## Finding the share of As replaced by Sb that gives Al4GaAs3P2 (Imm2) a wanted volume per atom

At what share of As replaced by Sb does Al4GaAs3P2 (Imm2) have a volume per atom of 25.183 Å³, to within 0.200 Å³? I find out with calculations in MACE 0.3.16, using MACE-MPA-0. Only the settings 0, 16.7, 66.7, 83.3 and 100 % are open to calculation.

At 100 % the result is 25.747 Å³. The first run used a setting at one end of the available range, and its result was too high. Only the settings on one side of it are left, so I run 83.3 % next. It gives 25.142 Å³.

With this value inside the tolerance, the search is complete after two runs. Interpolation between the runs puts exactly 25.183 Å³ at about 84.4 %.